ScAs (rock salt): adjusting biaxial strain in the (001) plane to reach a wanted Drude plasma energy

At what biaxial strain in the (001) plane does the Drude plasma energy of ScAs (rock salt) come to 3.04 eV, within 0.02 eV? Calculations with PBEsol in Quantum ESPRESSO 7.5 will settle this. We should keep in mind that runs can only be made at the following settings: -2.4, -1.2, 0, +1.2 and +2.4 %.

Starting at +2.4 %, we find 2.95 eV.

The first run used a setting at one end of the available range, and its value came out too low. Only settings on one side remain, so the next run uses +1.2 %. It gives 3.04 eV. This result is within the tolerance, so the search is finished.